### Candidates for a given minimum direct gap among crystals that contain aluminium

Among 12 crystals that contain aluminium, a crystal with a minimum direct gap of 1.36 eV, within 0.20 eV, is sought. Candidates are calculated one after the other with PBE in Quantum ESPRESSO 7.5.

The following table lists the formation energy of the candidates, taken from earlier calculations.

| candidate | structure | formation energy (eV/atom) |
|---|---|---|
| ScAlIn2N4 | I-42m | -0.666 |
| AlGaIn2P4 | P3m1 | -0.346 |
| LuYAl2O6 | Fm-3m | -3.138 |
| Al2BAsN4 | Pm | -0.467 |
| Al2Ga3As3P2 | R3m | -0.448 |
| Al3GaAs3P | Cm | -0.481 |
| YAl2InN4 | Pm | -0.941 |
| YAl3O6 | R3 | -3.043 |
| Al3Ga2Sb4As | Imm2 | -0.199 |
| AlAgTeSe | Cc | -0.474 |
| YSc3Al2N6 | Pmm2 | -1.483 |
| LuAlO3 | R-3c | -3.293 |

In choosing candidates, use is made of earlier results for crystals that contain aluminium, in which a smaller minimum direct gap was mostly found where the formation energy was higher.

A first calculation was made for AlAgTeSe, giving 1.00 eV.

To bring the result up, a candidate with a lower formation energy is needed. The next calculation is for ScAlIn2N4, with a formation energy of -0.666 eV/atom, and gives 1.60 eV.

From a straight line through the last two points, the target is expected at a formation energy of about -0.589 eV/atom. The run was made for Al3GaAs3P, whose formation energy of -0.481 eV/atom is closest, giving 1.39 eV.

The result matches the target, 1.36 eV, and this crystal is accepted. The search is completed after three runs.